We are given 10 crystals of space group R-3 and wish to find one whose band gap lies within 0.2 eV of 4.6 eV. The band gap is computed for a single candidate at a time, with LDA in ABINIT 10.8.3. The known mean atomic masses of the candidates are these.

| candidate | mean atomic mass (u) |
|---|---|
| AlAgC2O6 | 25.5 |
| CdGeO3 | 46.6 |
| AlAuC2O6 | 34.4 |
| MgSiS3 | 29.7 |
| AlCuC2O6 | 21.1 |
| Si | 28.1 |
| Al2O3 | 20.4 |
| LiAlC2O6 | 15.4 |
| Li2ZrMoO6 | 29.7 |
| MgSiO3 | 20.1 |

For crystals of space group R-3, earlier results indicate that the band gap is mostly smaller where the mean atomic mass is higher. We let this steer the search.

The first candidate is AlCuC2O6, whose band gap comes out at 1.2 eV.

The target has not been reached, and so the next choice is LiAlC2O6, with a lower mean atomic mass (15.4 u). This gives 4.6 eV.

This is the crystal we were looking for, so the search ends here.